The question is which of 12 crystals that contain tungsten has a maximum zone-centre phonon frequency without LO shift of 314.3 cm⁻¹, within 7.0 cm⁻¹. The maximum zone-centre phonon frequency without LO shift is calculated for one candidate at a time with r2SCAN+D3(BJ)-ATM in the unnamed plane-wave code. The table below lists the volume per atom for each candidate, taken from earlier calculations.

```
candidate         volume per atom (Å³)
WMoS4 (P-6m2)                     18.2
WMo3S8 (Cm)                       18.1
WSe2 (P6_3/mmc)                   20.8
WMoSeS3 (P3m1)                    18.8
WTeSe (P6_3mc)                    23.1
WS2 (P6_3/mmc)                    18.2
WMoSe2S2 (P-6m2)                  19.4
NbWS4 (P-6m2)                     18.9
WMoSe4 (Pmmn)                     20.8
WSeS (Pm)                         19.5
W3SeS5 (Cm)                       18.7
WMoSe4 (P-6m2)                    20.8
```

In earlier results for crystals that contain tungsten, the maximum zone-centre phonon frequency without LO shift is mostly lower where the volume per atom is larger. This is used to choose the next candidate.

First in line is WMoSe2S2, whose maximum zone-centre phonon frequency without LO shift is 429.0 cm⁻¹.

Too high. Next comes WTeSe, whose volume per atom is larger, at 23.1 Å³, and its result is 283.0 cm⁻¹.

This is too low, so a crystal with a smaller volume per atom is next: WSe2, with 20.8 Å³. It gives 310.1 cm⁻¹.

Here the search stops, since this crystal meets the target within the tolerance.